The task is to find, among 9 crystals of three elements, a crystal with a maximum zone-centre phonon frequency without LO shift of 364 cm⁻¹ within 10 cm⁻¹. We calculate one candidate after another with PET-OMat-S, using UPET.

Earlier calculations supply the bulk modulus for all candidates, and I list them here.

| candidate | bulk modulus (GPa) |
|---|---|
| NbMoN2 (P4/mmm) | 304 |
| TiAl5Co (P4/mmm) | 107 |
| Zr2Nb3N5 (I4/mmm) | 265 |
| AlIn2As3 (P-3m1) | 62 |
| Pd8Si7Ge (Pm) | 140 |
| TaVN2 (P-6m2) | 321 |
| CrFeTe2 (Imm2) | 41 |
| Ti5Ta3Si8 (Pmm2) | 133 |
| Mn2TeS (Cm) | 36 |

Among crystals of three elements, a higher bulk modulus mostly goes with a higher maximum zone-centre phonon frequency without LO shift, according to earlier results. This guides which candidate I pick next.

The search opens with AlIn2As3, which gives 250 cm⁻¹. Because the result is too low, we move to a higher bulk modulus and choose Pd8Si7Ge (140 GPa). Its result is 358 cm⁻¹. This matches 364 cm⁻¹ within the tolerance, so the search ends here after two runs.